Finding the biaxial strain in the (0001) plane that gives AlGa2AsP2 (P3m1) the wanted density

Here's the question: at which biaxial strain in the (0001) plane does the density of AlGa2AsP2 (P3m1) reach 4.009 g/cm³, to within 0.010 g/cm³? We answer it with PBE calculations in VASP. Here the choice is fixed in advance: a run is possible at -3.6, -2.4, -1.2 and 0 % and at no other setting.

First we try 0 %, which gives 3.860 g/cm³. So far the result is too low. We know that stretching a crystal usually lowers its density. That points us to -1.2 %, which comes out at 3.933 g/cm³. From a linear estimate based on the last two runs, the target should be near -2.4 %, so the next run is at -2.4 %, the nearest available, giving 4.008 g/cm³. Here the result is inside the tolerance, and the search is done after three runs.

To keep track, the table below lists every run in the order we made them.

| strain (%) | density (g/cm³) |
|---|---|
| 0 | 3.860 |
| -1.2 | 3.933 |
| -2.4 | 4.008 |